### Searching among films that contain molybdenum for a crystal with a chosen surface energy

Among 10 films that contain molybdenum, one with a surface energy of 0.911 J/m² within 0.040 J/m² is sought. The calculations use r2SCAN in VASP, one candidate at a time.

From earlier calculations, mean nearest-neighbour distance is already known for each candidate:

```
candidate       crystal structure    film  mean nearest-neighbour distance (Å)
TiMoN(110)                 I4_1md   7.4 Å                                1.988
Nb2MoSi6(001)                C222   6.5 Å                                2.554
WMoN2(11-20)                P-6m2   8.5 Å                                2.114
Ta2WMoSi8(010)               Cmm2   4.0 Å                                2.483
Co2MoB4(001)                 Immm  18.5 Å                                1.926
NbWMo(010)                   Fmm2   9.0 Å                                2.719
MoP(11-20)                WC type   6.4 Å                                2.402
NiMo2(101)                 I4/mcm   7.4 Å                                2.427
W3Mo2(001)                   C2/m  10.0 Å                                2.648
MoB2(10-11)                P6/mmm  10.2 Å                                1.900
```

Among films that contain molybdenum, a larger mean nearest-neighbour distance has mostly gone with a higher surface energy in earlier results, and the choice here follows this.

The first candidate is NbWMo(010), with a surface energy of 2.924 J/m². Too high. Next is MoB2(10-11), whose mean nearest-neighbour distance of 1.900 Å is smaller, with a result of 0.919 J/m². This crystal is the one that was looked for, and the search ends here.